Finding a given effective hole mass among crystals of space group P-3m1

The question is which of 11 crystals of space group P-3m1 has an effective hole mass of 0.200 mₑ, within 0.040 mₑ. The effective hole mass is calculated with PBEsol in VASP, one candidate at a time. The geometries come from a prior relaxation with PBE.

For each candidate, the band gap is known from previous calculations:

```json
[
  {"candidate": "Cs2RbPb3I9", "band gap (eV)": 1.4},
  {"candidate": "Ba3ZrSn2O9", "band gap (eV)": 2.4},
  {"candidate": "Na3ICl2", "band gap (eV)": 2.8},
  {"candidate": "CsAg3O2", "band gap (eV)": 1.4},
  {"candidate": "Cs2RbGe3I9", "band gap (eV)": 0.6},
  {"candidate": "RbAg3O2", "band gap (eV)": 1.3},
  {"candidate": "CdSnPb4Te6", "band gap (eV)": 0.5},
  {"candidate": "YScAl2O6", "band gap (eV)": 3.7},
  {"candidate": "KAg3O2", "band gap (eV)": 1.2},
  {"candidate": "MgSnPb4Te6", "band gap (eV)": 0.6},
  {"candidate": "Y2GaN3", "band gap (eV)": 0.9}
]
```

The choice of candidates rests on earlier results for crystals of space group P-3m1: those with a larger band gap mostly have a larger effective hole mass.

The first candidate is CsAg3O2, with an effective hole mass of 0.747 mₑ. Above the target. CdSnPb4Te6 has a smaller band gap, 0.5 eV, and gives 0.181 mₑ. This is the crystal I was looking for, so the search ends here.